This memo sets out a search among 14 films with (001) faces that contain sulfur for a band gap of 1.72 eV within 0.09 eV, calculating one candidate at a time with LDA in GPAW. The table below lists the mean nearest-neighbour distance of every candidate, as obtained in earlier calculations.

```
candidate       crystal structure                     film  mean nearest-neighbour distance (Å)
SrCa2S3(001)                    –   9 Å, Ca at the surface                                 2.83
FeS2(001)                       –    8 Å, S at the surface                                 2.13
SrPb2S3(001)                    –   9 Å, Pb at the surface                                 2.84
CuS2(001)                    Pa-3                    8.6 Å                                 2.14
Cd2Pb3S5(001)                   –  15 Å, Cd at the surface                                 2.72
CdS(001)                rock salt                   16.2 Å                                 2.63
PbS(001)                        –  15 Å, Pb at the surface                                 2.79
Zn2Pb3S5(001)                   –  15 Å, Zn at the surface                                 2.58
PdPtSe2S2(001)             P2_1/c                   11.3 Å                                 2.27
SeS(001)                   P4/mmm                   11.0 Å                                 2.52
Fe3Se2S4(001)                   –   8 Å, Se at the surface                                 2.15
SrS(001)                rock salt                   11.8 Å                                 2.92
Ba2SrS3(001)                    –   9 Å, Ba at the surface                                 2.95
Sn2Pb3S5(001)                   –  15 Å, Sn at the surface                                 2.74
```

Past results for films with (001) faces that contain sulfur suggest that a larger mean nearest-neighbour distance mostly means a larger band gap, and this is used to guide the search.

CuS2(001) was calculated first and gives 0.00 eV. Next comes Sn2Pb3S5(001), chosen for its larger mean nearest-neighbour distance of 2.74 Å because the last result was too low, and it yields 0.46 eV. The value falls short of the target. We therefore moved to Ba2SrS3(001), whose mean nearest-neighbour distance is larger at 2.95 Å, and obtained 1.77 eV. This crystal fits the target, and the search stops here.